The task is to find the biaxial strain in the (001) plane that gives Al3GaB2As6 (Cm) a mean nearest-neighbour distance of 2.255 Å, to within 0.001 Å. The mean nearest-neighbour distance is calculated with PBE in VASP 6.6.1. The available runs are limited to -1.5, -1, -0.5 and 0 %.

The search starts at 0 %, where the value is 2.259 Å. The current value is too high. Since stretching a crystal usually moves its atoms apart, the setting should move accordingly. The next run uses −1 %. Its value is 2.252 Å. A straight line through the last two runs reaches the target at about −0.57 %. The nearest available setting is −0.5 %, and it gives 2.255 Å. With this result the target is met within the tolerance. In total the search took three runs.

The following table gathers the runs just described. Their order is the order of execution.

| strain (%) | mean nearest-neighbour distance (Å) |
|---|---|
| 0 | 2.259 |
| −1 | 2.252 |
| −0.5 | 2.255 |